Which of 13 crystals of space group I-4 has a band gap of 4.3 eV, within 0.2 eV? We calculate the band gap for one candidate at a time, using PBEsol in VASP. The relaxation of the structures was done beforehand, with PBE. The following table lists the mean atomic mass of the candidates, which is already known.

| candidate | mean atomic mass (u) |
|---|---|
| ZnSO4 | 27 |
| BaCuSnTe4 | 119 |
| AlPO4 | 20 |
| BaNiSnTe4 | 118 |
| SrCaW2O8 | 52 |
| Zr2SiPbO8 | 45 |
| ScPO4 | 23 |
| VBi2AsO8 | 56 |
| InTlCu2Se4 | 95 |
| SrCaTiSnO6 | 39 |
| BaSrRuPbO6 | 63 |
| HfGe5N8 | 47 |
| GaCuBTe4 | 93 |

Earlier results for crystals of space group I-4 show a trend. Those with a higher mean atomic mass mostly have a smaller band gap. I used this to choose the next candidate. The search begins with BaSrRuPbO6. Its band gap is 0.0 eV. This is too low. So we pick a crystal with a lower mean atomic mass: AlPO4, with 20 u. It gives 5.6 eV. A straight line through the last two results puts the target at a mean atomic mass of about 30 u. Of the crystals left, ZnSO4 comes closest, at 27 u. It gives 4.4 eV. This result is within the tolerance, so the search is over. This is the crystal we wanted.